### Screening films that contain antimony for a set value of ionisation energy

Using PBEsol+D3(BJ) in GPAW, we calculate the ionisation energy of 15 films that contain antimony one by one until one reaches 5.005 eV within 0.020 eV. Before these calculations, all structures had been relaxed with PBEsol. The table lists the band gap of each candidate as obtained in earlier calculations.

| candidate | crystal structure | film | band gap (eV) |
|---|---|---|---|
| Ga4Sb2AsP(11-20) | – | 8 Å, P at the surface | 0.8 |
| In2SbP(11-20) | R3m | 4.4 Å | 1.5 |
| Ga4Sb2AsN(11-20) | – | 8 Å, N at the surface | 0.3 |
| Al7Sb2As5(110) | – | 14 Å, Sb at the surface | 0.2 |
| AlGaSbP(11-20) | P3m1 | 8.2 Å | 1.2 |
| Ga3SbAs2(010) | Imm2 | 12.3 Å | 0.6 |
| Ga2SbAs(11-20) | – | 8 Å, As at the surface | 0.8 |
| Ga3Sb2P(10-10) | – | 11 Å, P at the surface | 0.4 |
| GaIn2Sb3(100) | I-4m2 | 9.0 Å | 0.5 |
| AlIn2SbP2(100) | Imm2 | 4.2 Å | 1.5 |
| Ga3Sb2As(10-10) | – | 11 Å, As at the surface | 0.6 |
| AlGa2SbAs2(010) | Imm2 | 4.1 Å | 1.1 |
| AlGaSbAs(11-20) | R3m | 10.5 Å | 0.5 |
| GaSb(10-10) | wurtzite | 11.2 Å | 0.5 |
| In3SbAsP(010) | Imm2 | 8.7 Å | 0.7 |

Earlier results for films that contain antimony show that those with a larger band gap mostly have a higher ionisation energy. This guides the choice. AlIn2SbP2(100) comes first and gives 5.033 eV. The result is above the target, so the next candidate has a smaller band gap. AlGaSbP(11-20), at 1.2 eV, gives 5.087 eV. AlGaSbP(11-20) breaks the rule of thumb, moving the result away from the target. So band gap is not all that counts, and the search goes on. Since the value is too high, we pick AlGa2SbAs2(010), whose band gap is smaller at 1.1 eV. The result is 4.992 eV. This crystal is therefore the one looked for. Search complete after three runs.